### Adjusting share of Si replaced by P to reach a target lattice parameter c in Si4Ge7Sn (Cm)

At which share of Si replaced by P does Si4Ge7Sn (Cm) have a lattice parameter c of 9.5862 Å, to within 0.0200 Å? Calculations with GFN1-xTB in tblite are used to answer this. At present, the calculations can be carried out at 0, 8.33, 12.5 and 25 % only.

At 25 %, the first result is 9.3779 Å. Too low at the extreme setting means the remaining settings are all on one side. The next run uses 12.5 % and returns 9.5890 Å. This lies within the tolerance, so the search ends here. For exactly 9.5862 Å, the interpolated setting is about 12.67 %.